From a set of 10 crystals that contain strontium, a crystal with an effective hole mass of 0.621 mₑ (tolerance 0.080 mₑ) is sought. The calculations are carried out with revPBE+D3(BJ) in CP2K 2026.2, for one candidate at a time. The crystal structures had been relaxed with PBEsol before these calculations were performed. Previous calculations give the following values of the band gap for the candidates.

| candidate | band gap (eV) |
|---|---|
| SrSiN2 (Cmce) | 2.787 |
| SrSO3 (P2_1/m) | 4.450 |
| Sr3MgHF7 (Amm2) | 4.595 |
| BaSrSi2N4 (Cmc2_1) | 2.977 |
| Sr3ZnHF7 (Amm2) | 3.030 |
| Ba3SrSi4N8 (Cm) | 3.027 |
| Sr2SeSO6 (Pm) | 3.799 |
| SrGa2As2 (P2_1/c) | 1.051 |
| SrSeO3 (P2_1/m) | 3.689 |
| Sr2SeSO6 (P-1) | 3.481 |

The search is guided by earlier results for crystals that contain strontium: in these, a larger band gap is mostly accompanied by a larger effective hole mass.

The initial calculation, for SrSO3, returns 2.236 mₑ. With the value too high, SrSiN2 is chosen next for its smaller band gap of 2.787 eV. The calculation returns 0.894 mₑ. That is too high, so the next candidate has a smaller band gap: SrGa2As2, at 1.051 eV. It gives 0.582 mₑ. This is close enough to the target of 0.621 mₑ, and the search concludes with this crystal after three runs.